# Minimum direct gap across crystals of four elements

There are 9 crystals of four elements to choose from. We want one whose minimum direct gap is 1.32 eV, to within 0.07 eV. The minimum direct gap is calculated for each candidate in turn, with GPAW at the LDA level. We did not relax the structures again here. They had already been relaxed with r2SCAN+D3(BJ).

We list the mean atomic mass of each candidate, which is already known.

| candidate | mean atomic mass (u) |
|---|---|
| Pt2SnSe4S2 (C2) | 98.76 |
| CdMoTeO6 (P-42_1m) | 47.99 |
| Pt2Sn2SeS7 (Cm) | 77.58 |
| NaNbSe2O7 (Cmcm) | 35.08 |
| WMoSe3S (Pm) | 91.46 |
| Hg4TeSO8 (P2) | 77.86 |
| GeSnTeSe (P-6m2) | 99.48 |
| W2TeSe2S (Cm) | 114.21 |
| BiSbS2I2 (Pmn2_1) | 108.11 |

For crystals of four elements, earlier results link mean atomic mass and minimum direct gap. As the mean atomic mass rises, the minimum direct gap usually falls. The choice follows that link. Candidate 1 is Pt2SnSe4S2. It gives 0.70 eV. Too low. We move to a lower mean atomic mass and try Pt2Sn2SeS7 (77.58 u). The result is 1.28 eV. This crystal meets the target of 1.32 eV within the tolerance. We stop here, after two runs.